I ask at which share of Ge replaced by C the bulk modulus of Si2GeSn (P31m) reaches 95 GPa, within 2 GPa, and answer this with PBEsol calculations in the unnamed plane-wave code. The settings available to me were 0, 33.3, 66.7 and 100 %, and I have no results in between.

I begin at 33.3 %, where I find 80 GPa. The value lies below the target. With only one point I cannot tell the direction, so I try 66.7 % next and obtain 96 GPa. This matches the target of 95 GPa within the tolerance, so I stopped the search after two runs.